**Screening crystals with the antifluorite structure by shear modulus**

The search covers 12 crystals with the antifluorite structure and seeks a shear modulus of 13.92 GPa, within 1.00 GPa. Each step is one SevenNet-0 calculation in SevenNet.

The mean nearest-neighbour distance of each candidate is known from earlier calculations and listed below.

\begin{tabular}{lr}
\hline
candidate & mean nearest-neighbour distance (Å) \\
\hline
Mg2Si & 2.76 \\
Mg2Sb & 2.98 \\
Hf2Co & 2.68 \\
Pd2Si & 2.49 \\
Co2P & 2.24 \\
Al2Au & 2.63 \\
K2O & 2.80 \\
Ga2Au & 2.69 \\
Al2Ni & 2.44 \\
Cu2Ge & 2.45 \\
Mg2Pb & 3.00 \\
In2Au & 2.90 \\
\hline
\end{tabular}

In earlier results for crystals with the antifluorite structure, mean nearest-neighbour distances and shear moduli mostly move in opposite directions. A larger mean nearest-neighbour distance thus suggests a lower shear modulus.

First candidate: In2Au, with 8.59 GPa. The result is below the target. A smaller mean nearest-neighbour distance is needed, so K2O (2.80 Å) comes next and gives 14.56 GPa. With this result the target 13.92 GPa is met, and this crystal is the answer.